The question is at which strain along [100] under uniaxial stress the maximum zone-centre phonon frequency without LO shift of NiWO4 (P2/c) reaches 839 cm⁻¹, within 1 cm⁻¹. Calculations with SevenNet-l3i5 in SevenNet 0.13.0 are used to answer it. Only the settings 0, +1, +2 and +3 % were available for the calculations.

Starting at 0 %, the calculation yielded 846 cm⁻¹. Because the first run was made at the extreme setting and its result was too high, the search can proceed in one direction only. The run at +1 % followed and gave 842 cm⁻¹. According to a linear estimate based on the last two runs, the target lies at about +1.8 %. The nearest possible setting is +2 %, and it gave 838 cm⁻¹. The target is thus met within the tolerance, and the search concludes.

The following table lists the runs in the order of their execution.

| strain (%) | max. phonon at Γ, no LO shift (cm⁻¹) |
|---|---|
| 0 | 846 |
| 1 | 842 |
| 2 | 838 |